Using CP2K 2026.2 with PBE, we search for the biaxial strain in the (001) plane at which the density of AlIn3P4 (P-43m) equals 4.085 g/cm³ to within 0.009 g/cm³. For this question, results are available only for -2.4, -1.2, 0, +1.2 and +2.4 %.

The first run, at -2.4 %, gives 4.209 g/cm³. We know that stretching a crystal usually lowers its density. With the current value too high, this points to 0 % as the next setting, and the run there gives 4.107 g/cm³.

The direction was right, but the target is not yet reached. Going on to +1.2 %, we obtain 4.061 g/cm³. At this point the search stops. The results for 0 % and +1.2 %, two adjacent settings, enclose the target of 4.085 g/cm³, but neither is within the tolerance, and no setting lies between them. Of the two, 0 % comes closest with 4.107 g/cm³. Interpolating linearly, one would expect the target near +0.6 %.